Our goal was a density of 4.71 g/cm³, within 0.01 g/cm³, for AlIn5As2P4 (Cm). The question was which biaxial strain in the (001) plane gave this, and we found out by calculation with PBEsol in VASP. We could only run calculations at 0, +1, +2 and +3 %, so we limited the search to these settings.

The first run, at 0 %, gave 4.77 g/cm³. We were too high at this stage. Since stretching a crystal usually lowers its density, we moved to +2 %, on the side that should correct this. That run gave 4.64 g/cm³. A linear estimate from the last two runs put the target near +0.9 %. We used +1 %, the closest setting we could take, and obtained 4.70 g/cm³. The value lay within the tolerance, and the search was complete after three runs.